Candidates are 10 crystals of space group Imm2. Want formation energy at −2.45 eV/atom, within 0.10 eV/atom. PBE in GPAW, one at a time. Known from earlier runs: the volume per atom of each candidate. See the table.

```
candidate  volume per atom (Å³)
BaSrRu2O6                 12.85
LaYAl2O6                  10.86
Zn3TeO2                   16.57
In3AsP2                   27.27
SrAl2SnO6                 10.85
TiAl2Ni2W                 13.52
Zn2BeTeS2                 20.93
MoSi2C3                   11.38
InB2Sb3                   22.97
Al2GaAs3                  23.72
```

We pick using a trend seen before in crystals of space group Imm2. Those with a larger volume per atom mostly have a higher formation energy. The trend is not assumed beyond crystals of space group Imm2. First candidate: In3AsP2. Formation energy: −0.25 eV/atom. Over target, so smaller volume per atom next. Candidate Zn3TeO2, volume per atom 16.57 Å³. Result: −0.91 eV/atom. Too high. Next comes SrAl2SnO6, whose volume per atom is smaller at 10.85 Å³. Its result is −2.44 eV/atom. That matches the target of −2.45 eV/atom. This is the crystal we looked for.